We want to know at which share of Cl replaced by F the band gap of ZrCl2 (single layer) comes to 1.03 eV, allowing a deviation of 0.03 eV. Calculations with PBEsol in Quantum ESPRESSO give the answer. The set of allowed settings is limited to 0, 33.3, 66.7, 83.3 and 100 %.

A first calculation at 66.7 % yields 1.28 eV. We are above the target, but one run cannot tell us the direction. A second run at 0 % gives 1.01 eV. This is within the tolerance, so the search ends after two runs.